# Screening crystals that contain carbon by volume per atom

Among 11 crystals that contain carbon, the task is to find one with a volume per atom of 13.897 Å³, within 0.100 Å³. Candidates were run with r2SCAN+D3(BJ)-ATM in the unnamed plane-wave code, one by one.

The table below gives the mean atomic mass of each candidate, which is known beforehand.

```
candidate     structure  mean atomic mass (u)
H16C11O2            P-1                  6.22
Ta2CN              P3m1                 96.98
TaSiC2             P3m1                 58.26
HfAlCN             P3m1                 57.87
CaCO3              R-3c                 20.02
TaC         zinc blende                 96.48
Nb4CN3             P3m1                 53.21
HfTaNbC3           I4mm                 81.40
Zr3Mo3C2N4        P-3m1                 53.46
SiC                P3m1                 20.05
Zr2CN            P4/mmm                 52.12
```

Earlier results for crystals that contain carbon show that those with a higher mean atomic mass mostly have a larger volume per atom. This guides the choice of the next candidate.

Starting with TaSiC2, the calculated volume per atom is 12.179 Å³. Since the value is too low, the next candidate should have a higher mean atomic mass. That is TaC, at 96.48 u, and it yields 13.853 Å³. The search is finished: this is the crystal that was sought, found after two runs.